# Looking through crystals of space group Pa-3 for a target formation energy

Among 14 crystals of space group Pa-3, one with a formation energy of -0.507 eV/atom, within 0.050 eV/atom, is wanted. The calculations are done with LDA in VASP, candidate by candidate. The table below collects the volume per atom of the candidates, taken from earlier calculations.

```
candidate,volume per atom (Å³)
PdSe2,18.9
MnS2,13.1
PdAs2,17.6
GaAs,20.3
IrO2,9.5
PtSe2,19.0
InHO2,9.2
CuSe2,17.9
RuO2,9.1
TaSe2,20.6
MnSe2,15.9
SiS2,15.2
PbO2,12.6
RuSe2,17.0
```

We can narrow the search with a trend seen in earlier results for crystals of space group Pa-3: those with a larger volume per atom mostly also have a higher formation energy.

We begin with PbO2. Its formation energy comes out as -1.178 eV/atom.

Since the result is below the target, we look for a larger volume per atom. PdAs2, at 17.6 Å³, gives -0.378 eV/atom.

Drawing a straight line through the previous two points, the target should be near a volume per atom of 16.8 Å³. The nearest remaining candidate is RuSe2, at 17.0 Å³, which gives -0.509 eV/atom.

Since this is close enough to -0.507 eV/atom, we have found the crystal and stop here after three runs.